This search concerns Al2SbP (R3m). We want its minimum direct gap to come to 0.877 eV, within 0.010 eV, by choosing the biaxial strain in the (0001) plane. Each setting is calculated with r2SCAN+rVV10 in VASP 6.6.1. Settings in between cannot be run. The allowed settings are -2, -1, 0, +1 and +2 %.

A first run at 0 % gives 0.828 eV. This value is too low. One run does not show which way to go. So we make a second run at -2 %. It gives 0.914 eV. A straight line through the last two runs reaches the target at about -1.1 %. The nearest available setting is -1 %. It gives 0.875 eV. The value lies within the tolerance. We stop after three runs.

The following table summarizes each run from the steps above. Rows appear in the order of the calculations.

| strain (%) | minimum direct gap (eV) |
|---|---|
| 0 | 0.828 |
| -2 | 0.914 |
| -1 | 0.875 |